Mean nearest-neighbour distance of TaIrO4 (P2_1/c) as a function of pressure

The target is a mean nearest-neighbour distance of 1.9785 Å for TaIrO4 (P2_1/c), with a tolerance of 0.0020 Å. The setting varied is pressure, and each point is calculated with PBEsol in the unnamed code. The accessible settings are limited to 0, 5, 10, 15 and 20 GPa.

A first calculation at 10 GPa returns 1.9960 Å. The value so far is too high. Since pressure usually brings the atoms closer together, the next run uses 15 GPa, which gives 1.9873 Å. A straight line through the two latest results crosses the target at roughly 20.1 GPa. With 20 GPa as the nearest available setting, the run gives 1.9791 Å. This is within the tolerance, so the search ends after three runs.